Which of 10 crystals of space group P4/mmm that contain oxygen has a minimum direct gap of 2.859 eV, within 0.070 eV? To answer this, we calculate the minimum direct gap of one candidate after another with PBE in PySCF 2.15.1. Before these calculations, the structures were relaxed with a different method, PBEsol.

We have at our disposal the mean atomic mass of each candidate, listed in the table below.

```
candidate  mean atomic mass (u)
CaHf2SnO6                 61.18
HfTiGe2O6                 46.76
Sr2HfPbO6                 65.69
SrHf2SnO6                 65.93
Ba2NbAlO6                 49.05
BaHf2SnO6                 70.90
CaCdO2                    46.12
Ba2ZrTiO6                 50.97
Ba2HfTiO6                 59.70
KScSn2O6                  41.75
```

Since earlier results for crystals of space group P4/mmm that contain oxygen show that a higher mean atomic mass mostly accompanies a larger minimum direct gap, we let the mean atomic mass guide the choice.

The first candidate is SrHf2SnO6. Its minimum direct gap comes out as 3.057 eV. The result exceeds the target. We therefore turn to CaHf2SnO6, whose mean atomic mass is lower at 61.18 u, and obtain 2.836 eV. This meets the requirement, and the search is complete after two runs.